This search goes through 13 crystals of four elements looking for a maximum zone-centre phonon frequency without LO shift of 184.7 cm⁻¹ (tolerance 30.0 cm⁻¹). Each candidate is calculated on its own, using SevenNet-0 in SevenNet. Earlier calculations give the volume per atom for all candidates, collected in this table.

| candidate | structure | volume per atom (Å³) |
|---|---|---|
| BaAl2AuGe | I4mm | 23.0 |
| Na3TaNb2O9 | Cmmm | 12.8 |
| Sc2GaInO6 | R3 | 11.8 |
| CoNiRuGe6 | P3m1 | 16.1 |
| Al4GaB3Sb8 | Cm | 24.8 |
| TiSnSO2 | P4/mmm | 15.0 |
| LiLaTe2O8 | I-4 | 14.0 |
| TaInSi2O8 | I-4m2 | 10.9 |
| AlGaIn2O6 | R3 | 11.2 |
| BaZrAl2O6 | I-42m | 11.1 |
| MgZnCd2S4 | Pmmm | 19.2 |
| Ge3Sb2Te3Se3 | C2/m | 28.8 |
| HfTaCrN3 | Imm2 | 10.6 |

The choice is guided by earlier results for crystals of four elements, where a larger volume per atom mostly came with a lower maximum zone-centre phonon frequency without LO shift.

Run 1 is MgZnCd2S4, and the maximum zone-centre phonon frequency without LO shift comes out as 291.1 cm⁻¹. Since the value exceeds the target, the next candidate is Al4GaB3Sb8, whose volume per atom is larger at 24.8 Å³. Its result is 495.6 cm⁻¹. Not what the rule of thumb predicted: Al4GaB3Sb8 is further off. Volume per atom isn't everything here. On to the next. Since the value exceeds the target, the next candidate is Ge3Sb2Te3Se3, whose volume per atom is larger at 28.8 Å³. Its result is 181.8 cm⁻¹. That settles it: this is the crystal we were looking for.